## A crystal with a chosen substitution energy from among cadmium-doped crystals

The task is to find one of 10 cadmium-doped crystals whose substitution energy is 0.8 eV, within 0.2 eV. The substitution energy is obtained from calculations with PBE in VASP 6.6.1, made for a single candidate at a time.

As a starting point, the following table lists the change in volume per atom for each candidate, as known from earlier calculations.

```
candidate    crystal structure                      defect  change in volume (%)
BaHg                 CsCl type  Cd-doped, cell of 32 atoms                  0.24
LaTl3               Cu3Au type  Cd-doped, cell of 32 atoms                 -0.32
Al2Cu                   I4/mcm  Cd-doped, cell of 24 atoms                  1.78
LiAg2AsO4                I-42m  Cd-doped, cell of 32 atoms                  0.85
LiNbO3                     R3c  Cd-doped, cell of 40 atoms                  2.80
AlGaO3                     R3c  Cd-doped, cell of 40 atoms                  2.18
Ga2InBP4                  P3m1  Cd-doped, cell of 32 atoms                 -0.90
AlAuO2                P6_3/mmc  Cd-doped, cell of 32 atoms                  3.88
InCu4Au3Sn4               P4mm  Cd-doped, cell of 24 atoms                  1.40
CaPd2              cubic Laves  Cd-doped, cell of 24 atoms                  1.73
```

Previous calculations on cadmium-doped crystals indicate that the substitution energy is mostly higher where the change in volume per atom is larger. This relation, limited to cadmium-doped crystals, is used to choose the next candidate.

A first calculation, for Cd-doped BaHg, gives 0.4 eV.

The value is below the target, and the next candidate is therefore Cd-doped LiAg2AsO4, whose change in volume per atom of 0.85 % is larger. Its result is -0.8 eV.

That Cd-doped LiAg2AsO4 moves the result away from the target runs against the rule of thumb and indicates that more than the change in volume per atom is involved. The search continues from here. Since the result falls short of the target, we turn to a larger change in volume per atom and take Cd-doped Al2Cu, with 1.78 %, which gives 0.7 eV.

This meets the target 0.8 eV within the tolerance, and the search among the crystals concludes after three runs.